Our task is to find, among 12 crystals that contain lithium, a crystal whose band gap equals 1.93 eV within 0.20 eV. Calculations with PBEsol in FLEUR are carried out for one candidate at a time. Before these calculations, the structures were relaxed with a different method, r2SCAN. Each candidate's mean atomic mass is known already, and the table below lists it.

```
candidate   structure  mean atomic mass (u)
LiTiAlPd        F-43m                  47.1
LiHfAlPd        F-43m                  79.7
Cs2LiBiCl6      Fm-3m                  69.4
Li3ICl2        I4/mmm                  36.4
LiInS2       I4_1/amd                  46.5
LiScO2       P6_3/mmc                  21.0
Li2NbBiO6       Fm-3m                  41.2
LiAl3          I4/mmm                  22.0
LiLaTi2O6      P4/mmm                  33.8
LiAg        CsCl type                  57.4
LiAlO2           R-3m                  16.5
Li2HfN2         P-3m1                  44.1
```

Since earlier results for crystals that contain lithium show that a higher mean atomic mass mostly accompanies a smaller band gap, we let the mean atomic mass guide the choice.

The first calculation, for LiScO2, yields a band gap of 3.75 eV.

Since the value is too high, the next candidate should have a higher mean atomic mass. We choose Li3ICl2 (36.4 u), which gives 4.42 eV.

Contrary to the guide, the value for Li3ICl2 departs from the target. The mean atomic mass does not account for everything, and the search is continued. As the result is too high, we proceed to LiAg, whose mean atomic mass of 57.4 u is higher. The calculation gives 0.00 eV.

Joining the last two results by a straight line, we expect the target at a mean atomic mass of roughly 48.2 u. Among the candidates left, LiTiAlPd (47.1 u) is nearest, and its result is 0.83 eV.

The result falls short of the target. We therefore turn to Li2HfN2, whose mean atomic mass is lower at 44.1 u, and obtain 1.80 eV.

This meets the requirement, and the search is complete after five runs.